Finding the biaxial strain in the (11-20) plane that gives MgTi2GeO6 (R3) a target strain normal to the plane

The target here is a strain normal to the plane of -0.7 % for MgTi2GeO6 (R3), accepted within 0.3 %. Runs at different values of the biaxial strain in the (11-20) plane are calculated with SevenNet-0+D3(BJ) in SevenNet 0.13.0 until one meets it. The set of settings for which runs can be carried out is fixed to -3, -1.5, +1.5 and +3 %.

The starting point is -1.5 %, and the result there is 2.4 %. The next setting follows from the fact that a crystal that is stretched in a plane usually gets thinner across it. Since the value so far is too high, the run is made at +3 %, and the result is -1.6 %. The last two results define a straight line that reaches the target at about +2.0 %. Since the closest setting available is +1.5 %, the next run uses it and gives -0.7 %. This result is within the tolerance, so the search ends here.